The task is to find the thickness of a film with (100) faces that gives SnO2 (rutile) a minimum direct gap of 1.189 eV, to within 0.020 eV. The runs use PBE in Quantum ESPRESSO 7.5. Calculations are available only at the following settings: 7.2, 9.7, 12.1 and 14.5 Å.

The search begins at 12.1 Å, with a result of 1.286 eV. The result exceeds the target. A second run at 7.2 Å, needed to find the direction, yields 1.609 eV. The direction was wrong. Going to the other side, to 14.5 Å, gives 1.179 eV. That falls within the tolerance, which ends the search. It took three runs in total.